**Which of the point defects in crystals that contain selenium has the wanted maximum gap near the Fermi level**

We are looking for a crystal among 8 point defects in crystals that contain selenium whose maximum gap near the Fermi level is 1.002 eV, give or take 0.010 eV. Each candidate is calculated separately with LAK in VASP 6.6.1.

Here are the distances to the site's neighbours of the candidates, all from earlier calculations.

```
candidate     crystal structure                             defect  mean distance to neighbours (Å)
WSeS                          –                      25% As, sheet                           2.5656
ZrPtSe2S2                     –                       25% I, sheet                           3.2209
Pb6SeS5                    C2/m                           16.7% Bi                           2.9843
PbSe                  rock salt                           6.25% Bi                           3.0793
Li4PbSe2I2               P4/mmm                              25% S                           2.6214
Bi2Sb2Te4SeS                  –  Pb-doped, sheet, cell of 20 atoms                           3.2541
ZnCd2SeS2                  Imm2                             25% In                           2.6447
Cd4Se3S                   P-43m         Br-doped, cell of 32 atoms                           2.9688
```

For point defects in crystals that contain selenium, earlier results suggest that the distance to the site's neighbours and the maximum gap near the Fermi level move in opposite directions: a larger distance to the site's neighbours mostly means a smaller maximum gap near the Fermi level. The choice of candidate follows this rule. The first candidate is Br-doped Cd4Se3S, and its maximum gap near the Fermi level comes out as 1.280 eV. Too high. We pick ZrPtSe2S2 with 25% I, whose distance to the site's neighbours is larger at 3.2209 Å, and obtain 0.331 eV. The last two results give a linear estimate of about 3.0427 Å for the distance to the site's neighbours. Of the crystals still left, PbSe with 6.25% Bi is closest at 3.0793 Å. Its result is 1.003 eV. PbSe with 6.25% Bi gives 1.003 eV, close enough to 1.002 eV, so we stop here after three runs.